# YSc4GaN6 (Cmmm): setting the in-plane stress by biaxial strain in the (010) plane

We look for the biaxial strain in the (010) plane that brings the in-plane stress of YSc4GaN6 (Cmmm) to -7.655 GPa (tolerance 0.700 GPa), calculating with PBEsol in the unnamed plane-wave code. Runs are restricted to -1.6, -0.8, +0.8 and +1.6 %, and no other settings can be requested.

Starting at +1.6 %, the result is 5.824 GPa. More stretching needs more tensile stress. With the value so far too high, the search continues at +0.8 %, which yields 3.068 GPa. A straight line through the two latest runs hits the target near -2.31 %, so the next run is at -1.6 %. It gives -7.218 GPa. The result lies within the tolerance, and the search ends after three runs.

All runs from this page are collected below in the order they were carried out.

```
strain (%)  in-plane stress (GPa)
1.6                         5.824
0.8                         3.068
-1.6                       -7.218
```